Which of 11 crystals that contain phosphorus has a minimum direct gap of 2.404 eV, within 0.080 eV? The minimum direct gap is calculated for one candidate at a time, with rSCAN in GPAW. The geometries were taken from an earlier relaxation with PBE. For all candidates, the mean atomic mass is known beforehand. The values are listed below.

\begin{tabular}{lrr}
\hline
candidate & structure & mean atomic mass (u) \\
\hline
Al4As3P & Amm2 & 45.5 \\
GaInAsP & Pmm2 & 72.6 \\
AlIn2As2P & Cm & 72.9 \\
AlInAsP & P3m1 & 61.9 \\
BaNa2MgP2O8 & P-3 & 28.4 \\
Al5GaP6 & Cm & 32.5 \\
Ga2InP3 & P3m1 & 57.9 \\
Ga2In2SbAs2P & C2 & 84.0 \\
B4SbP3 & P-43m & 32.2 \\
Al2GaP3 & P3m1 & 36.1 \\
Al3Ga2As3P2 & Cm & 50.7 \\
\hline
\end{tabular}

A trend known from earlier results for crystals that contain phosphorus was used: a higher mean atomic mass mostly goes with a smaller minimum direct gap.

1. The first candidate is Al4As3P, and its minimum direct gap comes out as 1.783 eV.
2. A crystal with a lower mean atomic mass is required, as the last value is too low. Al2GaP3, whose mean atomic mass is 36.1 u, yields 2.104 eV.
3. Since the value is too low, a candidate with a lower mean atomic mass is chosen. Al5GaP6 (32.5 u) gives 2.432 eV.

The target 2.404 eV is thereby met, so this crystal was taken as the one looked for.